Which of the crystals with the Heusler structure that contain copper has the wanted Fermi velocity

The task is to pick from 8 crystals with the Heusler structure that contain copper the one whose Fermi velocity is 6.11 ×10⁵ m/s, to within 0.09 ×10⁵ m/s. Each candidate in turn is calculated with LDA, using CP2K.

From earlier calculations, the candidates have these mean nearest-neighbour distances:

| candidate | mean nearest-neighbour distance (Å) |
|---|---|
| ZrAlCu2 | 2.65 |
| ScInCu2 | 2.71 |
| YCu2Pb | 2.84 |
| ZrZnCu2 | 2.63 |
| ZrInCu2 | 2.72 |
| TiInCu2 | 2.65 |
| ZnNi2Cu | 2.41 |
| TiAlCu2 | 2.55 |

In crystals with the Heusler structure that contain copper, a larger mean nearest-neighbour distance tends to come with a higher Fermi velocity. Earlier results show this, and it steers the next pick.

1. We start with TiInCu2, which gives 4.55 ×10⁵ m/s.
2. The result falls short of the target, so a larger mean nearest-neighbour distance is needed. YCu2Pb has 2.84 Å and gives 8.99 ×10⁵ m/s.
3. The last two results, joined by a straight line, point to a mean nearest-neighbour distance of about 2.72 Å. Nearest among the remaining crystals is ZrInCu2, with 2.72 Å. Its result is 7.07 ×10⁵ m/s.
4. Since the value is too high, the next candidate has a smaller mean nearest-neighbour distance. That is ScInCu2, with 2.71 Å. Its result is 6.06 ×10⁵ m/s.

That matches the target of 6.11 ×10⁵ m/s. The search ends here.